Searching crystals that contain oxygen for a given Young's modulus

Our target is a Young's modulus of 97.98 GPa, within 6.00 GPa, among 11 crystals that contain oxygen. The Young's modulus is calculated one crystal at a time with rVV10 in the unnamed plane-wave code. We start from known values. Earlier calculations give the following volumes per atom:

| candidate | volume per atom (Å³) |
|---|---|
| SnO (rock salt) | 17.0 |
| FeH2O2 (P-3m1) | 8.4 |
| PtSe2O5 (C2/c) | 14.9 |
| WO2 (P6_3/mmc) | 11.7 |
| Au2C2SN2O (Pm) | 18.1 |
| SnO (Pnma) | 19.8 |
| NiCuH4O4 (P-1) | 8.1 |
| SiGeSn2O8 (Immm) | 10.8 |
| TeCO (R3m) | 26.2 |
| WMoO6 (P2_1/m) | 12.9 |
| PtSeO (P3m1) | 15.8 |

The choice is guided by earlier results for crystals that contain oxygen, in which those with a larger volume per atom mostly have a lower Young's modulus.

1. We begin with Au2C2SN2O, which gives 13.88 GPa.
2. That is too low, so next we take a crystal with a smaller volume per atom: WO2, whose volume per atom is 11.7 Å³. It gives 154.82 GPa.
3. Going by a straight line through the last two points, a volume per atom of about 14.3 Å³ should hit the target. The nearest candidate left is PtSe2O5 (14.9 Å³), giving 44.52 GPa.
4. A straight line through the last two results puts the target at a volume per atom of about 13.3 Å³. Of those left, WMoO6 comes nearest (12.9 Å³), and it gives 116.18 GPa.

Let's close this search. Our rule and the runs so far tell us the right crystal should sit between 12.9 Å³ and 14.9 Å³ in volume per atom. There is no remaining candidate in that interval. Of everything we computed, WMoO6 came closest, with 116.18 GPa.